The goal is to find the strain along [0001] under uniaxial stress at which the minimum direct gap of ZnS (wurtzite) comes to 2.11 eV, give or take 0.01 eV. The tool for this is PBEsol, run in Quantum ESPRESSO 7.5. The calculations could be run only at 0, +0.8, +1.6 and +2.4 %.

At 0 %, the first calculation yields 2.16 eV. Starting at one end of the range gave a value above the target. The search can now only go in one direction. It continues with +1.6 %. The result there is 2.06 eV. A straight line through the last two runs reaches the target at about +0.80 %. The nearest available setting is +0.8 %, which gives 2.11 eV. The value falls within the tolerance. With three runs, the search is complete.